At what thickness of a hydrogen-capped film with (110) faces does the ionisation energy of GeSn (zinc blende) come to 4.54 eV, within a tolerance of 0.02 eV? This is settled by calculations at the PBE level in VASP. Calculations are, however, available only at 4.3, 6.5, 8.6 and 10.8 Å, so the answer must be drawn from these settings alone.

A first calculation at 10.8 Å produces 4.49 eV.

At the extreme setting tried first, the value came out too low. This leaves only the settings on one side of it, and of these 8.6 Å is the next to be tried, yielding 4.55 eV.

With the target met to within the tolerance, nothing further is required.